Among 8 crystals of space group P6_3/mmc that contain phosphorus, one with an elastic constant C11 of 54 GPa (tolerance 8 GPa) is sought. Each candidate is calculated in turn with PBE in VASP 6.6.1.

From earlier calculations, the candidates have the following formation energies.

| candidate | formation energy (eV/atom) |
|---|---|
| Na3P | -0.3482 |
| MgGa2P2 | -0.3927 |
| Nb2BP | -0.8715 |
| Li3P | -0.7200 |
| CaGa2P2 | -0.6891 |
| SrGa2P2 | -0.6661 |
| K3P | -0.2244 |
| VCoP2 | -0.6700 |

The choice is guided by earlier results for crystals of space group P6_3/mmc that contain phosphorus: a higher formation energy mostly means a lower elastic constant C11.

1. CaGa2P2 comes first and yields 132 GPa.
2. The result is too high. MgGa2P2, with the higher formation energy of -0.3927 eV/atom, follows and gives 134 GPa.
3. The rule of thumb fails for MgGa2P2: its result is further from the target. Formation energy does not settle it, so the search continues. To come down, the search turns to a higher formation energy: K3P (formation energy -0.2244 eV/atom) yields 23 GPa.
4. A linear estimate places the target near a formation energy of -0.2714 eV/atom. Of the remaining candidates, Na3P (-0.3482 eV/atom) is closest and yields 49 GPa.

The result meets 54 GPa within the tolerance, and this crystal is the one looked for.